Calculations with PBE in Quantum ESPRESSO are used to establish the biaxial strain in the (0001) plane that gives AlInP2 (R3m) a mean nearest-neighbour distance of 2.4044 Å, to within 0.0020 Å. Calculations are available only at the settings -4.5, -3, -1.5 and 0 %.

A first calculation is made at −1.5 %, with the result 2.4164 Å.

Because stretching a crystal usually moves its atoms apart, a value that is too high indicates on which side the search should continue. Accordingly, −4.5 % is tried next, and 2.3929 Å is obtained.

A linear estimate from the last two results places the target near −3.0 %. The closest setting available is −3 %, which yields 2.4045 Å.

The tolerance is met, and no further runs are needed. In all, three runs were made.